This section looks for one among 9 crystals of space group R3m with a Debye temperature of 334 K, within 9 K. Candidates are calculated one at a time with PET-OMat-S in UPET 0.3.1.

Below, the volume per atom of each candidate is given. All values stem from earlier calculations.

```
candidate,volume per atom (Å³)
TaAlW5Mo,16.20
Y2Sc4GaN7,12.17
In4AuSb5,35.04
FeNiPdPt,13.64
MgZn2Cd2S5,23.10
Si4Ge4SnC,20.82
ThGd2Fe9,15.41
Hf2Nb2RuN5,11.04
Zn5TeSeS3,22.63
```

Earlier results for crystals of space group R3m show that those with a larger volume per atom mostly have a lower Debye temperature. This guides the choice. The first candidate is TaAlW5Mo. Its Debye temperature comes out as 318 K. The value is too low. So the search moves to a smaller volume per atom. The next candidate is FeNiPdPt (13.64 Å³), which gives 329 K. This crystal fits. Two runs were made in all.